The question addressed here is which pressure yields a density of 12.291 g/cm³ for CoPtO2 (R-3m), within 0.030 g/cm³. It is answered by PBEsol calculations in CP2K. Runs are possible at 0, 5, 10 and 15 GPa only, and no other settings were considered.

A first run at 0 GPa gives 11.668 g/cm³. Because pressure raises the density, and the current value is too low, the search was moved to 5 GPa. There, 11.888 g/cm³ was obtained. The last two runs define a straight line that meets the target near 14.2 GPa. The closest setting that can be used is 15 GPa, which gives 12.288 g/cm³. The target value, 12.291 g/cm³, is thus reached within the tolerance, and the search was stopped.